# The biaxial strain in its plane that brings Sb2Se3 (single layer) to a chosen electron affinity

This search looks for the biaxial strain in its plane that gives Sb2Se3 (single layer) an electron affinity of 4.603 eV, within 0.020 eV. Each run is a calculation with PBEsol in Quantum ESPRESSO 7.5. The calculations could be run only at 0, +1, +2 and +4 %.

The search begins at 0 %, which gives 4.447 eV. The first result, from an end of the range, was too low. All remaining settings lie on one side of it. The next choice is +1 %. That run returns 4.530 eV. A straight line through the last two runs reaches the target at about +1.9 %. The nearest available setting is +2 %, which gives 4.615 eV. This result is close enough to the target of 4.603 eV. The search is over after three runs.